Which of 10 crystals of space group Pmm2 has a minimum direct gap of 0.828 eV, within 0.090 eV? We calculate the minimum direct gap for one candidate at a time. Each run uses PBE in SIESTA 5.4.2. These calculations start from structures relaxed with r2SCAN.

For all candidates, the mean atomic mass is known in advance. It is listed below.

| candidate | mean atomic mass (u) |
|---|---|
| NaLiSb2Se4 | 73.67 |
| TaNbS5 | 62.02 |
| Al4As3P | 45.46 |
| Mg3Zn2Cd3O8 | 41.81 |
| TaNbO5 | 50.55 |
| BaSrZr2O6 | 50.34 |
| Ba2HfTiO6 | 59.70 |
| Ba2TiSnO6 | 53.72 |
| BaSrZrTiO6 | 46.00 |
| TaNbSe5 | 95.53 |

We know something about crystals of space group Pmm2 from earlier results. When their mean atomic mass rises, their minimum direct gap mostly falls. So a candidate with a higher mean atomic mass likely has a smaller minimum direct gap. We start with Ba2HfTiO6. The result is 2.676 eV. Too high. We move to a higher mean atomic mass and choose TaNbSe5 (95.53 u). The result is 0.687 eV. Too low. We move to a lower mean atomic mass and choose NaLiSb2Se4 (73.67 u). The result is 0.319 eV. Against the rule of thumb, NaLiSb2Se4 moved the result away from the target. So the mean atomic mass does not explain everything. The search continues. We are below the target. Next is TaNbS5, with a lower mean atomic mass of 62.02 u. Its result is 0.875 eV. This crystal meets the tolerance. The search ends after four runs.